**Determination of the biaxial strain in the (001) plane at which CrCo2Pd3O6 (C2/m) attains a specified in-plane stress**

For CrCo2Pd3O6 (C2/m), the biaxial strain in the (001) plane is to be found at which the in-plane stress equals 2.393 GPa within 0.400 GPa. Runs are made with PET-OMat-S in UPET. The available settings are restricted to -1.5, -0.75, +0.75 and +1.5 %.

A first calculation is made at +1.5 %, with the result 4.292 GPa. So far the value is too high. It is known that more stretching needs more tensile stress, and the search is therefore moved to +0.75 %, where 2.238 GPa results. Agreement with the target within the tolerance is reached, and the search is closed, two runs having been made. Interpolation between the calculated points places exactly 2.393 GPa at roughly +0.807 %.